For Si3Ge3Sn2 (Cm), the biaxial strain in the (100) plane is sought at which the in-plane stress equals 1.1 GPa, with a tolerance of 0.2 GPa. The values are obtained from calculations with PBEsol in GPAW 26.7.0. Calculations can be performed only at the following settings: -1.6, -0.8, +0.8 and +1.6 %.

At -0.8 %, the first run produces a value of -1.1 GPa. It is known that more stretching needs more tensile stress. As the value at this stage is too low, the search proceeds to +1.6 %, which gives 2.1 GPa. A straight line fitted to the last two values meets the target at approximately +0.85 %. The run at +0.8 %, the setting closest to this estimate, returns 1.1 GPa. The result is therefore close enough to the target of 1.1 GPa, and the search ends after three runs.